## Which of the crystals that contain germanium has the band gap I was after

I wanted to find, among 12 crystals that contain germanium, one with a band gap of 4.965 eV give or take 0.200 eV. Each candidate was calculated in turn with G0W0@PBE in VASP. Before these calculations, the geometries had already been relaxed with LDA. For each candidate I already had the mean atomic mass, shown in this table.

```
candidate         mean atomic mass (u)
Mg2TiGeO6 (R3)                   26.51
HfGeO4 (I-4m2)                   52.52
GeF2 (fluorite)                  36.88
ZrGeO4 (I-4m2)                   37.98
Si3Ge4Sn (P-43m)                 61.69
TiGeC2 (P6_3mc)                  36.13
Si3Ge (P-4m2)                    39.22
GeO2 (P4_2/mnm)                  34.88
ZrSi2GeN4O2 (P1)                 30.80
GeO2 (I4_1/amd)                  34.88
SiGe (Pmm2)                      50.36
SiGeSn2O8 (C2/m)                 38.84
```

I chose the next candidate using a trend from earlier results: for crystals that contain germanium, a higher mean atomic mass mostly means a smaller band gap.

The first candidate is GeF2, and its band gap comes out as 5.386 eV. With the value too high, the next candidate is SiGeSn2O8, with a higher mean atomic mass (38.84 u). It yields 3.640 eV. That is too low. The next candidate has a lower mean atomic mass. It is ZrGeO4, at 37.98 u, and it gives 5.149 eV. That matches 4.965 eV, so this is the crystal I was after, found in three runs.